**Looking through crystals that contain sulfur for the required formation energy**

This search covers 9 crystals that contain sulfur. The target is a formation energy of -0.8998 eV/atom, with a tolerance of 0.0300 eV/atom, and I calculate the candidates singly with PBEsol in GPAW. For every candidate I already have the mean atomic mass, given in this table.

```
candidate    structure  mean atomic mass (u)
Zn3Pb3Se5S        P3m1                103.72
Mg8SeS7           P3m1                 31.11
MgZnHg2S4         P3m1                 77.39
NiGeS2           P-3m1                 48.86
Na2Zn2S3        P2_1/c                 38.99
Sn2TeSeS2           Pm                 84.69
LiInSeS     I2_12_12_1                 58.20
Ag8S             F-43m                 99.45
CdS           wurtzite                 72.23
```

Among crystals that contain sulfur, earlier results show that a higher mean atomic mass mostly goes with a higher formation energy. I let this guide which candidate to try.

1. The first calculation, for Ag8S, gives 0.3072 eV/atom.
2. The value is above the target. I therefore chose Na2Zn2S3, with its lower mean atomic mass of 38.99 u, and got -0.9140 eV/atom.

This is the crystal I was looking for, so the search ends after two runs.